For Li3LaMn2 (P6/mmm), the strain along [1-100] under uniaxial stress is varied until the uniaxial stress reaches 0.86 GPa within 0.10 GPa. Each run is a PBEsol calculation in GPAW 26.7.0. No values are stored for settings other than -2.4, -1.2, +1.2 and +2.4 %.

A first calculation at −1.2 % yields −0.61 GPa. The value so far is too low. Since more stretching needs more tensile stress, the next run uses +1.2 %, which gives 0.53 GPa. Drawing a straight line through the last two results puts the target near +1.9 %. The closest setting on offer, +2.4 %, gives 0.88 GPa. That result is close enough to 0.86 GPa, and the search stops after three runs.